# Searching crystals of space group P4/mmm for a given maximum zone-centre phonon frequency without LO shift

Among 10 crystals of space group P4/mmm I want to find one with a maximum zone-centre phonon frequency without LO shift of 557.27 cm⁻¹, within 20.00 cm⁻¹. The maximum zone-centre phonon frequency without LO shift is computed with PBEsol in VASP for one candidate after another. I start from the volume per atom of the candidates, which is known from earlier calculations:

\begin{tabular}{lr}
\hline
candidate & volume per atom (Å³) \\
\hline
AlRh2Ir & 13.581 \\
SrHf2PbO6 & 13.793 \\
CdPdO2 & 12.231 \\
K2CdPbCl6 & 31.535 \\
CaEu & 39.338 \\
Sr2ScTaO6 & 13.213 \\
CaHfAl2O6 & 9.652 \\
NbWSi4 & 13.879 \\
LiTl2BiCl6 & 28.827 \\
AlMoN2 & 9.370 \\
\hline
\end{tabular}

Among crystals of space group P4/mmm, a larger volume per atom has mostly gone with a lower maximum zone-centre phonon frequency without LO shift in earlier results, so I let that steer the search.

1. For CaEu, the first candidate, I find 138.50 cm⁻¹.
2. The result is too low. The next candidate should have a smaller volume per atom, so I take LiTl2BiCl6, with 28.827 Å³, and obtain 258.16 cm⁻¹.
3. Too low, then. I move to NbWSi4, whose volume per atom is smaller at 13.879 Å³, and get 407.55 cm⁻¹.
4. That is too low, so I turn to a crystal with a smaller volume per atom: AlMoN2, at 9.370 Å³. It gives 552.96 cm⁻¹.

This is close enough to the target of 557.27 cm⁻¹, so I stop here with this crystal after four runs.